Here we search 12 crystals of space group Cm that contain sulfur for one whose density comes to 8.174 g/cm³ within 0.100 g/cm³. Calculations with MACE-MPA-0+D3(BJ) in MACE 0.3.16 are run for one candidate at a time. Here are the candidates with their mean atomic mass, which is known in advance.

```
candidate      mean atomic mass (u)
W3MoSe2S6                        83
W2MoS6                           73
Bi2Sb2Te3S3                     114
W2MoSe2S4                        83
Li4Nb4S7O                        40
Ga4Te3S                          87
AlInS3                           48
Sn5Se7S3                         83
Hg7Te5SeS                       154
W2SeS3                           90
WMo3Se4S4                        76
Bi3Sb3Te6Se2S                   130
```

For crystals of space group Cm that contain sulfur, earlier results show that the mean atomic mass and the density mostly rise together, so that a higher mean atomic mass goes with a higher density. We used this trend to pick the next candidate.

We begin the search with W3MoSe2S6 and obtain a density of 7.459 g/cm³. This is too low, so we next take a crystal with a higher mean atomic mass: W2SeS3, whose mean atomic mass is 90 u. It gives 8.181 g/cm³. That matches the target of 8.174 g/cm³, and so this crystal is the one sought. The search took two runs in total.